The task is to find, among 14 crystals of space group P-43m, a crystal whose band gap is 2.0 eV within 0.2 eV. Each candidate is computed in turn with HSE06 in VASP. All geometries come from an earlier relaxation with PBE.

The mean atomic mass of each candidate is already known and listed below.

```
candidate,mean atomic mass (u)
Hf3TiO8,59
Zn3BeS4,42
MgZn3S4,44
Cu4SO,50
SiC7,14
GaIn3P4,67
In4SbAs3,101
Zn4S3O,47
Mg3ZnS4,33
CdHg3Se4,129
Zn4Te3S,85
Cd4TeSe3,102
NaLi3TiSe4,45
Cu3AgBr4,77
```

Since earlier results for crystals of space group P-43m show that a higher mean atomic mass mostly comes with a smaller band gap, the mean atomic mass serves as a guide.

Starting with In4SbAs3, the calculation gives a band gap of 0.0 eV. Too low, then. Next is Hf3TiO8, whose mean atomic mass of 59 u is lower, and it yields 5.1 eV. Drawing a straight line through the last two points suggests a mean atomic mass of roughly 85 u. We take Zn4Te3S, with 85 u, and obtain 1.9 eV. That result matches the target of 2.0 eV, and the search stops after three runs.